The task is to find the pressure at which InN (wurtzite) has a density of 7.19 g/cm³, to within 0.01 g/cm³. The calculations use PBEsol in VASP 6.6.1. We can only run the calculation at the following settings: 0, 1.5, 3 and 6 GPa.

The first run, at 0 GPa, gives 6.90 g/cm³. So far the result is too low. We know that pressure raises the density, and this tells us which side to move to. The next setting is 1.5 GPa, and it gives 6.98 g/cm³. From the last two runs, a straight line suggests 5.4 GPa. We take the nearest available setting, 6 GPa, and obtain 7.19 g/cm³. Since this lies within the tolerance, we stop here.